Searching crystals that contain cadmium for a target effective electron mass

This record asks which of 13 crystals that contain cadmium has an effective electron mass of 0.23 mₑ, to within 0.01 mₑ. The effective electron mass is calculated for one candidate at a time with PBEsol in the unnamed plane-wave code. Earlier calculations give the following values of minimum direct gap for the candidates:

| candidate | structure | minimum direct gap (eV) |
|---|---|---|
| CdS | wurtzite | 1.09 |
| Na3Li3CdBr8 | C2/m | 3.28 |
| MgCd2HgS4 | I-42m | 1.12 |
| Cd2As3I | C2/c | 1.08 |
| GaInCdO4 | R3m | 0.67 |
| MgCdSe2 | P3m1 | 1.30 |
| Cd5S4O | I-4m2 | 0.65 |
| Cd5Te4Se | R3m | 0.35 |
| CaCdSi2O6 | C2/c | 3.80 |
| BaCdSO | Cmcm | 1.63 |
| Cd2PbSe3 | P3m1 | 0.97 |
| CsCdBr3 | P6_3/mmc | 2.85 |
| ZnCdTe2 | P-4m2 | 0.83 |

Among crystals that contain cadmium, a larger minimum direct gap has mostly gone with a larger effective electron mass in earlier results. The search used this as a guide.

A first calculation for MgCd2HgS4 returns 0.14 mₑ. Too low. Moving to a larger minimum direct gap, the search takes BaCdSO, at 1.63 eV, which returns 0.23 mₑ. The search ends with this crystal, whose result is within the tolerance.